## Screening crystals that contain barium by minimum direct gap

The aim is to find, among 9 crystals that contain barium, a crystal whose minimum direct gap comes to 1.37 eV within 0.07 eV. The minimum direct gap of one candidate at a time is calculated with MS2 in GPAW 26.7.0. Values of the mean nearest-neighbour distance for all candidates, taken from earlier calculations, appear in the following table.

```
candidate,mean nearest-neighbour distance (Å)
BaAlGeH (P3m1),2.1499
BaLiP (P-6m2),2.8265
BaHfN2 (P4/nmm),2.2289
BaLiBi (P-6m2),3.1166
BaTiO3 (cubic perovskite),2.1658
BaTiO3 (Amm2),2.0924
BaGaGeH (P3m1),2.1663
BaLiAs (P-6m2),2.8948
BaCd2As2 (P-3m1),2.8502
```

The choice of candidates followed a trend seen in earlier results for crystals that contain barium, where a larger mean nearest-neighbour distance mostly comes with a smaller minimum direct gap.

A first calculation, for BaCd2As2, returns 0.47 eV. Being below the target, this calls for a smaller mean nearest-neighbour distance. The next candidate is therefore BaHfN2, whose mean nearest-neighbour distance of 2.2289 Å leads to 1.38 eV. With this the search ended, since this crystal meets the target of 1.37 eV, after two runs in total.